Search for the strain along [0001] under uniaxial stress that gives WMoN2 (P-3m1) the wanted mean nearest-neighbour distance

Calculations with PET-OMAD-S (UPET 0.3.1) were used to establish which strain along [0001] under uniaxial stress brings the mean nearest-neighbour distance of WMoN2 (P-3m1) to 2.1478 Å, with a tolerance of 0.0009 Å. Runs are restricted to -3.6, -2.4, -1.2 and 0 %.

At −1.2 %, the initial value is 2.1592 Å. It is known that stretching a crystal usually moves its atoms apart. With the current value too high, −2.4 % is chosen next and yields 2.1532 Å. Joining the last two runs by a straight line gives an estimate of about −3.5 %, and the closest setting that can be used, −3.6 %, gives 2.1475 Å. That is close enough to 2.1478 Å, and the search concludes after three runs.